# Finding the biaxial strain in the (10-10) plane that gives Zn2HgTe2Se (P3m1) a chosen maximum zone-centre phonon frequency without LO shift

The question for Zn2HgTe2Se (P3m1) is at which biaxial strain in the (10-10) plane its maximum zone-centre phonon frequency without LO shift reaches 200.53 cm⁻¹, within 2.00 cm⁻¹. We answer it with PET-OMAD-S calculations in UPET. Runs exist for 0, +1.5, +3 and +4.5 % and for no other settings, so the question has to be answered on this grid.

We start at 0 % and obtain 213.55 cm⁻¹. Since the first run, made at the end of the range, gave a value that was too high, every setting that could lower it lies on the same side. We take +1.5 % next and find 205.10 cm⁻¹. A linear estimate based on the last two runs places the target at roughly +2.3 %. At +3 %, the closest setting we can use, the result is 197.43 cm⁻¹. Since +1.5 % and +3 % are adjacent settings and the target of 200.53 cm⁻¹ lies between their results, the search cannot be refined any further. Neither result is within the tolerance. We report +3 % as the closer one, with 197.43 cm⁻¹. Drawing a straight line between the two results, the target would be reached at about +2.4 %.